We looked for the pressure at which the density of Mg (hcp) comes to 1.94 g/cm³, allowing a tolerance of 0.01 g/cm³. Each run used r2SCAN in GPAW. Bear in mind that we can only look at 0, 2, 4 and 8 GPa, since those are the settings for which runs can be done here.

A first calculation at 0 GPa yields 1.79 g/cm³.

The value so far is too low. Since pressure raises the density, the next setting to try is 4 GPa, which gives 1.94 g/cm³.

This is within the tolerance of the target, so the search stops here after two runs.